Aim: find the strain along [1-100] under uniaxial stress at which La2O3 (P-3m1) has a uniaxial stress of 1.01 GPa, within 0.10 GPa, using PET-MAD-S 1.6+D3(BJ) in UPET. Runs are possible only at -1.5, -0.75, +0.75 and +1.5 %.

The search starts at -0.75 %, which gives -0.51 GPa. The value so far is too low. Since more stretching needs more tensile stress, the next run uses +0.75 %, which gives 0.55 GPa. A straight line through the two latest runs hits the target at about +1.40 %. At +1.5 %, the nearest available setting, the result is 1.08 GPa. The target, 1.01 GPa, is reached within tolerance, so the search ends here after three runs.